### Searching crystals that contain aluminium for a target volume per atom

This record asks which of 11 crystals that contain aluminium has a volume per atom of 16.23 Å³, to within 0.40 Å³. The volume per atom is calculated for one candidate at a time with PBE in VASP 6.6.1.

The table below gives the known mean atomic mass for every candidate.

| candidate | structure | mean atomic mass (u) |
|---|---|---|
| AlP2 | P6_3mc | 30 |
| Al3BAs2 | P-4m2 | 40 |
| Al3Si2N3 | P1 | 22 |
| AlB2As3 | P1 | 46 |
| GaAlN2 | P-3m1 | 31 |
| AlN | R-3m | 20 |
| Al3NiSi | P4mm | 34 |
| Al2GaP3 | P-6m2 | 36 |
| AlB2N3 | I4/mmm | 15 |
| TaAl5 | P6/mmm | 53 |
| AlPd4 | I4/mmm | 91 |

The choice was guided by earlier results for crystals that contain aluminium: where the mean atomic mass is higher, the volume per atom is mostly larger as well.

A first calculation for Al2GaP3 returns 17.74 Å³. The value is above the target, so AlP2 is chosen for its lower mean atomic mass of 30 u. Its result is 16.00 Å³. This crystal meets the target within the tolerance, and the search finished after two runs.